Which of 13 crystals of four elements has a density of 4.67 g/cm³ (tolerance 0.20 g/cm³)? Candidates are evaluated sequentially with PBE+D3(BJ) in GPAW 26.7.0. Prior values of mean atomic mass for every candidate are given in the table below.

| candidate | mean atomic mass (u) |
|---|---|
| InBiTeSe2 (R3m) | 121.87 |
| Hf3SnSe5S3 (P3m1) | 95.43 |
| PtSnSeS3 (Pm) | 81.49 |
| AsPTeSe2 (Cm) | 78.29 |
| NbReTe2Se2 (P3m1) | 115.38 |
| Na2PH2Cl (Pm) | 19.07 |
| Mo2TeSeS2 (P3m1) | 77.10 |
| HfW2MoS8 (P3m1) | 74.88 |
| HfReMo2S8 (P3m1) | 67.76 |
| ZrHf3Te4Se4 (Cm) | 121.08 |
| TiSiN2F2 (Cmmm) | 23.66 |
| VSbP2Br2 (P-6m2) | 65.74 |
| GaCuTeSe (P-3m1) | 84.96 |

The selection is guided by earlier results for crystals of four elements: in these, mean atomic mass and density mostly increase together. Initial candidate: HfReMo2S8, with 6.18 g/cm³. Since the result is too high, the next candidate has a lower mean atomic mass. TiSiN2F2, with 23.66 u, gives 3.61 g/cm³. The last value lies below the target. Moving to a higher mean atomic mass, VSbP2Br2 (65.74 u) is calculated, and 4.73 g/cm³ is obtained. The crystal therefore matches the target of 4.67 g/cm³ within tolerance, after three runs.